Searching crystals of three elements for a chosen formation energy

Which of 9 crystals of three elements has a formation energy of −0.59 eV/atom, within 0.09 eV/atom? The formation energy is calculated with r2SCAN in GPAW 26.7.0, one candidate at a time.

The mean atomic mass of every candidate is known beforehand:

<table>
<tr><th>candidate</th><th>mean atomic mass (u)</th></tr>
<tr><td>In3Au12Sb (Fmm2)</td><td>177</td></tr>
<tr><td>TiIrSi2 (Pmc2_1)</td><td>74</td></tr>
<tr><td>SiGe3Pb2 (P3m1)</td><td>110</td></tr>
<tr><td>Li6GaCu (P-6m2)</td><td>22</td></tr>
<tr><td>HfFeIr6 (Fm-3m)</td><td>173</td></tr>
<tr><td>Si3CO8 (Fmm2)</td><td>19</td></tr>
<tr><td>Ti3NbSi8 (Amm2)</td><td>38</td></tr>
<tr><td>MgSiO3 (R-3c)</td><td>20</td></tr>
<tr><td>Al2Sn2O7 (C2/m)</td><td>37</td></tr>
</table>

Previous results for crystals of three elements suggest a link: a higher mean atomic mass mostly comes with a higher formation energy. The choice of candidates follows this.

The first calculation, for In3Au12Sb, gives −0.10 eV/atom. The value lies above the target, so the next candidate needs a lower mean atomic mass. SiGe3Pb2, with 110 u, gives 0.27 eV/atom. For SiGe3Pb2 the value went the wrong way, contrary to the rule of thumb. The mean atomic mass alone does not decide the outcome, and the search continues. Since the value is too high, Ti3NbSi8 is chosen next for its lower mean atomic mass, 38 u. It gives −0.51 eV/atom. This is the crystal the search was aiming for.